# Memo: share of Te replaced by Se needed to reach a target lattice parameter a for BeTe (zinc blende)

To find the share of Te replaced by Se that brings the lattice parameter a of BeTe (zinc blende) to 5.1432 Å (within 0.0200 Å), a series of GFN1-xTB calculations was run in tblite. Runs are available only at 0, 25, 50, 75 and 100 %.

Run 1 was made at 0 % and gave 5.5544 Å. The first run used the setting at one end of the range, and its value came out too high. Only settings on one side remain, so 50 % is next. It gives 5.3654 Å. The last step went the right way but not far enough, so 75 %, further on, is next. It gives 5.2603 Å. Since the last step moved toward the target without reaching it, the next run is at 100 %. Result: 5.1437 Å. This lies within tolerance of the target of 5.1432 Å, and the search ends after four runs.